I want to find the share of As replaced by P at which the volume per atom of TaVSi2As2 (P4mm) reaches 13.8 Å³, within 0.1 Å³, using PBEsol calculations in the unnamed plane-wave code. The settings open to me are 0, 25, 50, 75 and 100 %, and nothing else.

First setting tried: 0 %. Result: 14.9 Å³. My starting point was already at the end of the range, and the result there was too high. That leaves only one direction to go, so the next run was 25 %, which gave 14.7 Å³. Closer, but not there yet. Going further in the same direction, 50 % gives 14.4 Å³. The last step went the right way but not far enough, so I went further, to 75 %. It gives 14.2 Å³. Right direction, not far enough. Next is 100 %, further on, which gives 13.9 Å³. Good enough: the result is within tolerance, and I made five runs in total.